Which of the crystals that contain beryllium meets a target formation energy

This search uses r2SCAN+rVV10 in the unnamed code to calculate the formation energy of 10 crystals that contain beryllium, one at a time, until one comes to -0.8904 eV/atom within 0.0800 eV/atom. Each candidate's volume per atom is available from earlier work, summarised here:

\begin{tabular}{lrr}
\hline
candidate & structure & volume per atom (Å³) \\
\hline
Be4Te3O & P-43m & 17.6 \\
Be4S3O & P-43m & 12.2 \\
BeCdSn2P4 & I-4 & 22.3 \\
Be3HgO4 & I-42m & 8.9 \\
Be3CoO4 & I-42m & 7.9 \\
La2BeSb2S & P-6m2 & 34.3 \\
La2BeSb2Se & P-6m2 & 35.8 \\
BeNi & CsCl type & 8.6 \\
La2BeSb2Te & P-6m2 & 38.4 \\
BeO & P4\_2/mnm & 7.1 \\
\hline
\end{tabular}

Among crystals that contain beryllium, a larger volume per atom has mostly gone with a higher formation energy in earlier results. That is used here to pick candidates.

1. Candidate one is Be3CoO4, and it gives -2.4446 eV/atom.
2. Since the value falls short, we turn to La2BeSb2S, with a larger volume per atom of 34.3 Å³. The result is -0.8479 eV/atom.

That matches -0.8904 eV/atom closely enough, so this crystal is the one.